Among 13 crystals of space group Cmmm, I searched for one with a density of 5.125 g/cm³, to within 0.300 g/cm³, calculating candidates one by one with PBE in SIESTA 5.4.2. The mean atomic mass is already known for every candidate and is listed below.

| candidate | mean atomic mass (u) |
|---|---|
| Ta3NbC4 | 85 |
| Fe2CoCu | 59 |
| Ca3ZrSn2O9 | 40 |
| PtIrO4 | 75 |
| FeCo | 57 |
| TaW3 | 183 |
| VSeO | 49 |
| YNi4Cu | 65 |
| Zr2TiNbN4 | 47 |
| VGaO4 | 31 |
| Sr3ZrSn2O9 | 49 |
| Ba3ZrSn2O9 | 59 |
| KLiTa2O6 | 50 |

I rely on a trend seen in earlier results for crystals of space group Cmmm: those with a higher mean atomic mass mostly have a higher density.

My first calculation is for FeCo. The result is 8.223 g/cm³.

To bring the value down I go to a lower mean atomic mass: VGaO4 at 31 u gives 4.960 g/cm³.

This crystal meets the target within the tolerance, and I stopped after two runs.